Which biaxial strain in the (0001) plane gives Si3Ge3N8 (R3) an in-plane stress of −3.99 GPa, within 0.90 GPa, is the question here, and calculations with LDA in GPAW settle it. Runs are available at -1.6, -0.8, +0.8 and +1.6 % and at no other settings.

Starting at +0.8 %, we find 4.19 GPa.

The value so far is too high. Since more stretching needs more tensile stress, the search moves to −0.8 %, which gives −4.35 GPa.

The value now falls within the tolerance, which ends the search after two runs.

Interpolation between the runs puts exactly −3.99 GPa at about −0.733 %.